Density of states near the Fermi level across crystals of space group P6/mmm: finding a suitable candidate

The task is to find which of 10 crystals of space group P6/mmm has a density of states near the Fermi level of 0.584 states/eV per atom, within 0.010 states/eV per atom. The density of states near the Fermi level is computed with rSCAN in VASP, one candidate at a time. Previous calculations provide the mean nearest-neighbour distance for every candidate:

```
candidate  mean nearest-neighbour distance (Å)
YP2                                      2.608
NbB2                                     2.006
BaPt5                                    2.783
LaPt5                                    2.775
YB2                                      2.170
AlB2                                     1.940
FeSn                                     2.670
LaCu5                                    2.597
YGa2                                     2.664
FeSb                                     2.710
```

We rely on a trend seen earlier for crystals of space group P6/mmm: where the mean nearest-neighbour distance is larger, the density of states near the Fermi level is mostly higher as well. This helps decide which candidate comes next.

We start with AlB2. It gives 0.117 states/eV per atom. That is below the target, so the next candidate should have a larger mean nearest-neighbour distance: LaPt5, whose mean nearest-neighbour distance is 2.775 Å. It gives 0.694 states/eV per atom. A straight line through the last two results suggests a mean nearest-neighbour distance near 2.616 Å. YP2, at 2.608 Å, is the nearest remaining candidate and yields 0.364 states/eV per atom. The last two results, joined by a straight line, indicate a mean nearest-neighbour distance of about 2.719 Å. The next candidate is therefore FeSb, whose mean nearest-neighbour distance of 2.710 Å is closest, and the calculation gives 0.589 states/eV per atom. This crystal falls within the tolerance of the target, so the search ends with it.